### Matching the mean nearest-neighbour distance of BN (P6_3/mmc) to a target through the strain along [11-20] under uniaxial stress

Question: which strain along [11-20] under uniaxial stress gives BN (P6_3/mmc) a mean nearest-neighbour distance of 1.4368 Å, to within 0.0010 Å? Runs with VASP at the rev-vdW-DF2 level settle it. We can run at -2.4, -1.6, -0.8 and 0 % and at no other setting.

The first run, at 0 %, gives 1.4491 Å. With the value too high and given that stretching a crystal usually moves its atoms apart, the search continues at −0.8 %: 1.4426 Å. From a straight line through the last two runs, the estimate is −1.51 %. The run at −1.6 %, nearest to it, gives 1.4362 Å. The target, 1.4368 Å, is met within tolerance, and the search ends.